Aim: find the biaxial strain in the (11-20) plane at which HfWN (P31m) has a density of 15.34 g/cm³, within 0.02 g/cm³. Method: r2SCAN, run in VASP. Runs are possible only at 0, +0.8, +1.6 and +2.4 %.

The first run, at 0 %, gives 15.50 g/cm³.
+1.6 % is tried next because the value so far is too high and stretching a crystal usually lowers its density. The result is 15.19 g/cm³.
On a linear estimate the target lies at about +0.83 %. The nearest setting that can be used is +0.8 %. It gives 15.34 g/cm³.
The result is within the tolerance. The search is complete after three runs.